At which pressure does the mean nearest-neighbour distance of TiSiO4 (I4_1md) reach 1.7974 Å, within 0.0006 Å? Calculations with PET-OMat-S in UPET answer this. Calculations are available only at the following settings: 0, 1.5, 3, 4.5 and 6 GPa.

We start at 0 GPa and obtain 1.8029 Å. So far the result is too high. It is known that pressure usually brings the atoms closer together. The search therefore continues with 3 GPa and obtains 1.7971 Å. The result is close enough to the target of 1.7974 Å, and the search stops here.